Which of 17 crystals of two elements has a density of 6.81 g/cm³, within 0.20 g/cm³? The candidates are calculated one by one with PBE in VASP. The table below lists the candidates together with their mean atomic masses, which are already known.

| candidate | structure | mean atomic mass (u) |
|---|---|---|
| MoH6 | Cmmm | 14.6 |
| LaBe2 | I4_1/amd | 52.3 |
| BeAl | P6/mmm | 18.0 |
| AlP | wurtzite | 29.0 |
| SnH | R-3m | 59.9 |
| InSb | I4/mmm | 118.3 |
| In3Cu | Im-3m | 102.0 |
| SiF | Pmmn | 23.5 |
| AlN | R3m | 20.5 |
| CuI | P1 | 95.2 |
| AlIn3 | I4/mmm | 92.9 |
| B7C | Fm-3m | 11.0 |
| CsSb2 | P6/mmm | 125.5 |
| SnP4 | I4/m | 48.5 |
| Sc3W | P-6m2 | 79.7 |
| Zr7Ge | Im-3m | 88.9 |
| Be3B2 | P-3m1 | 9.7 |

The choice is guided by earlier results for crystals of two elements, in which those with a higher mean atomic mass mostly also have a higher density.

The search begins with AlIn3, which gives 6.17 g/cm³.

With the value too low, In3Cu is chosen next for its higher mean atomic mass of 102.0 u. Its result is 6.69 g/cm³.

The search is complete, since this crystal meets the target, 6.81 g/cm³.